The task: among 14 films with (11-20) faces, find one with an ionisation energy of 3.61 eV, give or take 0.09 eV. Each candidate is calculated separately with PBEsol, using VASP 6.6.1. For each candidate, the band gap is known from earlier calculations and is shown in the table.

```
candidate          crystal structure             film  band gap (eV)
Hg2TeS(11-20)                    R3m            4.4 Å           1.28
AgInTe2(11-20)                   R3m            4.6 Å           1.58
AlGa2As3(11-20)                 P3m1           10.1 Å           0.67
Mg5SeS4(11-20)                   R3m            8.1 Å           3.01
Mg3HgSe2S2(11-20)               P3m1            6.2 Å           2.09
Hg5Te2Se2S(11-20)                R3m            6.6 Å           0.72
Al2PN(11-20)                     R3m            5.2 Å           0.78
GaInAsN(11-20)                  P3m1            5.6 Å           0.46
CaLi4MgSi2(11-20)                R3m           11.2 Å           0.21
CsInO2(11-20)               P6_3/mmc            8.5 Å           1.61
La2SO2(11-20)                  P-3m1            8.0 Å           2.51
SnC(11-20)                  wurtzite  3.6 Å, H-capped           3.65
In2SbAs(11-20)                   R3m           11.1 Å           0.44
AlIn4P5(11-20)                   R3m            4.1 Å           1.81
```

Among films with (11-20) faces, a larger band gap has mostly gone with a higher ionisation energy in earlier results, which tells us where to look.

1. First up is Hg2TeS(11-20), with a result of 5.27 eV.
2. Too high a result points to a smaller band gap, and In2SbAs(11-20), at 0.44 eV, is calculated next, yielding 4.68 eV.
3. That's above the target. Next is CaLi4MgSi2(11-20), whose band gap is smaller at 0.21 eV, and it gives 3.64 eV.

This crystal meets the target, and we have found it after three runs.